Which of 8 crystals of space group C2/m has a minimum direct gap of 0.82 eV, within 0.20 eV? The minimum direct gap is calculated with HSE06@PBE in GPAW 26.7.0, one candidate at a time. The crystal structures were relaxed beforehand with PBE, a different method from the one used for the values here.

Before the search begins, the mean atomic mass is already available for every candidate, as shown below.

```
candidate  mean atomic mass (u)
Ga4GeO8                      37
K4LiInF8                     31
K4LiGaF8                     28
Na2LaLuS4                    61
K4LiAlF8                     24
SiGe4                        64
NaLi3C2O6                    14
As2Te2S                      87
```

For crystals of space group C2/m, previous results suggest a simple guide: where the mean atomic mass is higher, the minimum direct gap is mostly smaller. The candidates are picked with this in mind.

First calculated is Na2LaLuS4, and the result is 3.51 eV. The value is too high. A higher mean atomic mass should help, so As2Te2S (87 u) is next. Its result is 0.73 eV. With this result the search is complete, and this is the crystal that was looked for.